At which pressure does the volume per atom of NbSi4Ge2C3 (P3m1) come to 13.670 Å³, within 0.080 Å³? Calculations with GFN1-xTB in tblite answer this. Runs are available only at the following settings: 0, 3, 6, 9 and 12 GPa.

Starting at 0 GPa, the calculation gives 14.526 Å³.
Status: too high. Because pressure lowers the volume per atom, the search moves to 3 GPa, which yields 13.724 Å³.
The result meets the target of 13.670 Å³ within tolerance. The search ends after two runs.